The task is to find the biaxial strain in the (001) plane at which the density of CeRu2Si2 (I4/mmm) reaches 7.731 g/cm³, to within 0.007 g/cm³. Calculations with SevenNet-0 in SevenNet 0.13.0 are used to answer it. Runs are limited to -1.5, -1, -0.5 and 0 %, and no intermediate settings are available.

We began at -1 %, which gives 7.783 g/cm³. It is known that stretching a crystal usually lowers its density. As the present value is too high, the next run uses 0 %, which returns 7.710 g/cm³.

A straight line through the last two runs reaches the target at about -0.29 %. The nearest available setting is -0.5 %, which gives 7.747 g/cm³. The search ends without a match. Settings -0.5 % and 0 % are adjacent and bracket the target of 7.731 g/cm³, yet both fall outside tolerance. -0.5 % comes closest with 7.747 g/cm³, and linear interpolation places the target at roughly -0.28 %.